**Finding the strain along [001] under uniaxial stress at which W (bcc) reaches a given density**

We want to find the strain along [001] under uniaxial stress that brings the density of W (bcc) to 18.989 g/cm³, with a tolerance of 0.008 g/cm³, using SevenNet-l3i5 calculations in SevenNet 0.13.0. The setting cannot be varied freely here, because results can be obtained at -3, -2, -1 and 0 % and at no other values.

We begin at 0 % and obtain 18.826 g/cm³.

At this stage the value is too low. It is known that stretching a crystal usually lowers its density, and so the setting -2 % should bring the value closer to the target. The run gives 18.936 g/cm³.

A straight line through the last two runs reaches the target at about -3.0 %. The nearest available setting is -3 %, and it gives 18.992 g/cm³.

That is close enough to 18.989 g/cm³ to meet the tolerance, and the search is therefore finished.